The question addressed was at what pressure the mean nearest-neighbour distance of Ba2SnPbO6 (P4/mmm) would be 2.2576 Å, with a tolerance of 0.0030 Å. It was answered by a series of MACE-MPA-0 calculations in MACE. Runs were possible only at the following settings: 0, 2.5, 5 and 10 GPa.

At 2.5 GPa, the initial calculation yielded 2.2649 Å.

The current value was too high, and because pressure usually brings the atoms closer together, the search turned to the side this implied. At 10 GPa the result was 2.2300 Å.

A linear estimate from the last two runs placed the target near 4.1 GPa. The run was made at the closest available setting, 5 GPa, and gave 2.2523 Å.

The target of 2.2576 Å lay between the results for the neighbouring settings 2.5 GPa and 5 GPa, but neither came within the tolerance. The closer of the two was 5 GPa, with 2.2523 Å. A straight-line interpolation between the two results placed the target at about 3.9 GPa.

The runs described above are listed below in the order in which they were made.

| pressure (GPa) | mean nearest-neighbour distance (Å) |
|---|---|
| 2.5 | 2.2649 |
| 10 | 2.2300 |
| 5 | 2.2523 |